Search among crystals that contain aluminium for a target minimum direct gap

Which of 13 crystals that contain aluminium has a minimum direct gap of 3.3 eV, within 0.2 eV? To answer this, HSE06+D3 calculations in VASP 6.6.1 were run for one candidate at a time.

Values of mean nearest-neighbour distance for all candidates were available from earlier calculations and are tabulated below.

| candidate | mean nearest-neighbour distance (Å) |
|---|---|
| Al2TeSe (P3m1) | 2.5423 |
| Al2Si4O11 (P-1) | 1.6264 |
| AlSbBr6 (C2/m) | 2.3713 |
| Al2TeSe (P-6m2) | 2.5415 |
| AlS (P6_3/mmc) | 2.3012 |
| AlIn2Se3 (P1) | 2.4920 |
| Al2Cd2Se5 (P-3m1) | 2.4894 |
| NbAlF8 (Amm2) | 1.7554 |
| Mg2Al2Se5 (P-3m1) | 2.4510 |
| Al2Se5 (C2/m) | 2.4041 |
| Ca2Al2Se5 (P-3m1) | 2.5261 |
| AlSbI6 (C2/m) | 2.6076 |
| Mg2Al2Te2S3 (P-3m1) | 2.4185 |

For crystals that contain aluminium, earlier results indicated that the minimum direct gap was mostly smaller when the mean nearest-neighbour distance was larger. Candidates were picked on that basis.

Candidate 1, AlSbI6, gave a minimum direct gap of 2.9 eV. Since the value fell short of the target, Ca2Al2Se5 was chosen for its smaller mean nearest-neighbour distance of 2.5261 Å. Its result was 1.7 eV. Against expectation, Ca2Al2Se5 moved the result away from the target, showing that the mean nearest-neighbour distance did not account for everything. The search continued. Since the value fell short of the target, AlS was chosen for its smaller mean nearest-neighbour distance of 2.3012 Å. Its result was 3.3 eV. It matched 3.3 eV within the tolerance, which identified it as the crystal looked for. The search took three runs.